ZnO (wurtzite): biaxial strain in the (0001) plane required for a target basal-plane lattice thermal conductivity at 300 K

At which biaxial strain in the (0001) plane does the basal-plane lattice thermal conductivity at 300 K of ZnO (wurtzite) come to 49.8 W/(m K), within 0.1 W/(m K)? This is determined with PET-MAD-S 1.6 in UPET 0.3.1. Computations were restricted to -2.4, -1.6, -0.8 and 0 %.

The first run, at -0.8 %, gives 50.7 W/(m K).
The result is above the target. To find the direction, a second run is made at -1.6 %, which gives 49.7 W/(m K).
This lies within tolerance, so the search stops after two runs.
An interpolation between the runs puts exactly 49.8 W/(m K) at about -1.520 %.